Target mean nearest-neighbour distance of Ba2TiSnO6 (P4/mmm) via control of biaxial strain in the (110) plane

Target: mean nearest-neighbour distance of Ba2TiSnO6 (P4/mmm) equal to 2.1825 Å, tolerance 0.0010 Å. Variable: biaxial strain in the (110) plane. Method: PBE. Program: VASP 6.6.1. Runs are available only at the following settings: -1, -0.5, 0, +0.5 and +1 %.

The first run is made at 0 % and gives 2.1925 Å. As stretching a crystal usually moves its atoms apart, a value that is too high indicates on which side to continue. The next run uses −1 % and yields 2.1821 Å. The search is terminated: the tolerance is satisfied after two runs. Interpolation between the runs gives exactly 2.1825 Å at about −0.962 %.